We search 9 crystals with the cubic perovskite structure for a minimum direct gap of 3.86 eV, within 0.10 eV, calculating one candidate at a time with LDA (VWN) in FLEUR. The calculations use crystal structures that had already been relaxed with another method, PBEsol. Each candidate's mean atomic mass is known already. These values are listed below.

| candidate | mean atomic mass (u) |
|---|---|
| CsCaF3 | 46.0 |
| SnPbO3 | 74.8 |
| TlPbI3 | 158.5 |
| CsPbF3 | 79.4 |
| CsPbBr3 | 116.0 |
| CsPbCl3 | 89.3 |
| LaAlO3 | 42.8 |
| SrHfO3 | 62.8 |
| CsPbI3 | 144.2 |

Earlier results for crystals with the cubic perovskite structure show that those with a higher mean atomic mass mostly have a smaller minimum direct gap, and we use this to guide the choice of the next candidate.

We start with CsCaF3 and obtain a minimum direct gap of 6.95 eV. The value is too high. A higher mean atomic mass should help, so we take CsPbBr3, whose mean atomic mass is 116.0 u, and obtain 1.39 eV. The linear estimate from the last two results is a mean atomic mass of roughly 84.9 u. Among those left, CsPbCl3, at 89.3 u, is nearest, and its calculation gives 1.78 eV. Since the result is below the target, we turn to a crystal with a lower mean atomic mass, namely SrHfO3 (62.8 u). It gives 3.82 eV. The search is thus finished after four runs, since this crystal is the one we set out to find.